### Finding the biaxial strain in the (0001) plane that gives BaVSe3 (P6_3/mmc) a chosen density of states near the Fermi level

Our question: at what biaxial strain in the (0001) plane does the density of states near the Fermi level of BaVSe3 (P6_3/mmc) reach 0.740 states/eV per atom, within 0.009 states/eV per atom? We answer it with PBE calculations in Quantum ESPRESSO. The answer must come from the settings we can actually run. Those are -1, 0, +1 and +2 %, and only those.

Our starting point is 0 %. There the value is 0.769 states/eV per atom. The result lies above the target. One run gives no direction, so we test +2 %. That gives 0.831 states/eV per atom. A linear estimate from the last two runs puts the target near -0.9 %. We take the closest setting we have, -1 %. The result is 0.724 states/eV per atom. Here we must stop. The results for -1 % and 0 % bracket the target of 0.740 states/eV per atom. Yet both miss the tolerance, and there is no setting between them. We report -1 % as the closest, with 0.724 states/eV per atom. Linear interpolation puts the target near -0.6 %.